### What strain along [010] under uniaxial stress gives LiLa2RuO6 (P2_1/c) the wanted density

Target for LiLa2RuO6 (P2_1/c): a density of 6.367 g/cm³, within 0.004 g/cm³. I vary the strain along [010] under uniaxial stress and calculate each setting with MACE-MPA-0 in MACE 0.3.16. The settings available to me are -1.5, -0.75, 0, +0.75 and +1.5 %, and no others.

First run at 0 %: 6.348 g/cm³. Stretching a crystal usually lowers its density. With the current value too low, that points me to -1.5 %, and the run there gives 6.389 g/cm³. From a straight line through the last two runs the target should lie at about -0.70 %. At -0.75 %, the closest I can use, I get 6.368 g/cm³. The result matches the target of 6.367 g/cm³ closely enough, so I end the search.